## Crystals of space group I4_1md: looking for a suitable maximum zone-centre phonon frequency without LO shift

The question was which of 9 crystals of space group I4_1md has a maximum zone-centre phonon frequency without LO shift of 397 cm⁻¹, to within 10 cm⁻¹. I calculated the maximum zone-centre phonon frequency without LO shift for one candidate at a time with PBEsol in VASP. The table below gives the bulk modulus for each candidate, taken from earlier calculations.

| candidate | bulk modulus (GPa) |
|---|---|
| TiMoN | 200 |
| TaP | 220 |
| IrSnO4 | 235 |
| BaPdTe | 60 |
| NbN | 339 |
| MoP | 239 |
| SiGeO4 | 259 |
| YAlGe | 86 |
| TaN | 363 |

Earlier results for crystals of space group I4_1md show that those with a higher bulk modulus mostly have a higher maximum zone-centre phonon frequency without LO shift, and I used that to guide the choice. For MoP, the first candidate, the maximum zone-centre phonon frequency without LO shift came out as 438 cm⁻¹. Too high, so I moved to a crystal with a lower bulk modulus, namely TaP (220 GPa), which gave 410 cm⁻¹. Drawing a straight line through the two latest results gives about 211 GPa for the bulk modulus. TiMoN, at 200 GPa, is the nearest of the remaining crystals, and its result was 637 cm⁻¹. So TiMoN broke the rule of thumb by moving away from the target, and the bulk modulus isn't all that matters. The search carries on from here. Being above the target, this pointed towards a lower bulk modulus, so I took YAlGe next, with a bulk modulus of 86 GPa, and got 403 cm⁻¹. This crystal fits the target, so no further candidates needed checking.